**Tuning the mean nearest-neighbour distance of Ge5TeSe4 (C2/m) by pressure**

To find the pressure giving Ge5TeSe4 (C2/m) a mean nearest-neighbour distance of 2.7765 Å (tolerance 0.0010 Å), a series of LDA calculations was run in SIESTA. Calculations are available only at the following settings: 0, 0.5, 1, 1.5 and 2 GPa.

A first calculation at 2 GPa yields 2.7597 Å. The current result is too low. Since pressure usually brings the atoms closer together, the next run uses 1 GPa, on the side this indicates. It gives 2.7703 Å. A linear estimate from the last two points puts the target near 0.42 GPa. The run at 0.5 GPa, the closest available setting, gives 2.7760 Å. This is within the tolerance, and the search ends.